## Search over biaxial strain in the (001) plane for the target mean nearest-neighbour distance of Ga4Sb3P (P-43m)

Objective: find the biaxial strain in the (001) plane at which the mean nearest-neighbour distance of Ga4Sb3P (P-43m) reaches 2.509 Å, within 0.001 Å. Method: PBEsol calculations in Quantum ESPRESSO. Calculations can be carried out for -0.5, 0, +0.5 and +1 % only, and at no other setting.

A first calculation at 0 % returns 2.499 Å.

The current value is too low. Since stretching a crystal usually moves its atoms apart, the next run uses +1 %. It gives 2.509 Å. This is within tolerance of the target, and the search ends.